The aim is to find, among 11 crystals that contain zinc, one with a band gap of 0.553 eV, give or take 0.100 eV. Candidates are calculated one by one with PBEsol in GPAW. For the record, PBE was used to relax the crystal structures before these values were calculated.

Here is the mean atomic mass of every candidate, which is known beforehand.

| candidate | mean atomic mass (u) |
|---|---|
| MgZnCd6Hg2Te10 (Pm) | 122.1 |
| ZnS (P3_121) | 48.7 |
| Zn7CdS8 (P3m1) | 51.7 |
| Mg3ZnO4 (R-3m) | 25.3 |
| Zn3Be3Se2S4 (Cm) | 42.4 |
| ZnHgBiBr (P3m1) | 138.7 |
| ZnAl2P2I2 (C2) | 62.2 |
| MgZnB4C4 (P2/m) | 18.1 |
| Zn3Hg2Se2S3 (R3m) | 85.1 |
| Zn4Sb2S (P4/mmm) | 76.7 |
| ZnCd5Se6 (R3) | 91.8 |

Earlier results for crystals that contain zinc show that those with a higher mean atomic mass mostly have a smaller band gap, which helps guide the choice.

We start with MgZnCd6Hg2Te10. Its band gap comes out at 0.235 eV. Too low, so the next pick has a lower mean atomic mass. That is ZnCd5Se6, at 91.8 u, and it comes out at 0.476 eV. This crystal meets the target, so the search is done.